At which biaxial strain in the (10-10) plane does GaN (wurtzite) reach a density of 6.031 g/cm³, within 0.010 g/cm³? I worked this out with Tersoff calculations in LAMMPS 22 Jul 2025. Keep in mind that the calculations can only be done at -2, -1, 0, +1 and +2 %.

I started at -2 %, which gave 6.256 g/cm³.

With the current value too high, and given that stretching a crystal usually lowers its density, the sensible next step was -1 %. It produced 6.182 g/cm³.

Going by a straight line through the last two points, about +1.0 % should hit the target. The nearest setting, +1 %, gave 6.037 g/cm³.

This lands close enough to the target of 6.031 g/cm³, and the search ended after three runs.

For reference, here are all of these runs in a table, in the order they were done.

<table>
<tr><th>strain (%)</th><th>density (g/cm³)</th></tr>
<tr><td>-2</td><td>6.256</td></tr>
<tr><td>-1</td><td>6.182</td></tr>
<tr><td>1</td><td>6.037</td></tr>
</table>